## Finding the pressure at which FeCoSi4 (R-3m) reaches a wanted density

Question: for which pressure is the density of FeCoSi4 (R-3m) equal to 5.296 g/cm³, within 0.020 g/cm³? I settle it with calculations at the PBEsol level in GPAW. I can only carry out calculations at 0, 5, 10 and 15 GPa and at no other setting.

The first run, at 0 GPa, gives 4.945 g/cm³. With the value too low, I use the fact that pressure raises the density and pick 5 GPa next. This gives 5.069 g/cm³. The straight line through the last two runs crosses the target at about 14.2 GPa. I therefore calculate at 15 GPa, the nearest setting, which yields 5.290 g/cm³. With this I have met the target of 5.296 g/cm³ after three runs.